SiC (zinc blende): setting the band gap by means of the thickness of a hydrogen-capped film with (110) faces

The question is at which thickness of a hydrogen-capped film with (110) faces the band gap of SiC (zinc blende) reaches 1.71 eV, within 0.03 eV. Calculations with PBEsol+D3(BJ) in Quantum ESPRESSO provide the answer. The underlying structures are those obtained from an earlier relaxation with PBE. Calculations are available only at 6.2, 7.7, 9.3 and 10.8 Å, so the search is confined to these settings.

At 6.2 Å, the initial run yields 2.35 eV. With the first run placed at one end of the range of settings and its result too high, the remaining candidates all lay on one side, and the following run, at 7.7 Å, gave 1.95 eV. Since the change was in the right direction but too small, a run at 9.3 Å follows, which gives 1.92 eV. The previous step fell short of the target, so the setting was taken further, to 10.8 Å, where the value is 1.70 eV. This is close enough to the target of 1.71 eV, and the search ended after four runs.